For Li4NiPdAs4 (C2/m), we search for the biaxial strain in the (001) plane that yields a mean nearest-neighbour distance of 2.505 Å within 0.001 Å, running PBEsol calculations in VASP. We restrict the runs to -1, -0.5, 0, +0.5 and +1 %, and no intermediate settings are computed.

A first run at 0 % returns 2.516 Å. The value so far is too high. Since stretching a crystal usually moves its atoms apart, the search moves to -0.5 %, which gives 2.510 Å. From the last two runs, a linear estimate gives about -0.92 %. The nearest setting we can use is -1 %, which yields 2.505 Å. With this result inside the tolerance, the search concludes.